We wanted to find the share of Ga replaced by Al at which Ga4GeSb2Te (I-42m) had a volume per atom of 27.965 Å³, give or take 0.010 Å³. For that we ran HSE06 in the unnamed plane-wave code. Only the settings 0, 25, 50, 75 and 100 % are admissible for the calculations.

The first run, at 0 %, gave 27.879 Å³. That first run, at the outermost setting, gave a value that was too low. Nothing lay past it, so we went the other way to 25 %, and the result was 27.958 Å³. That landed within the tolerance, which ended the search.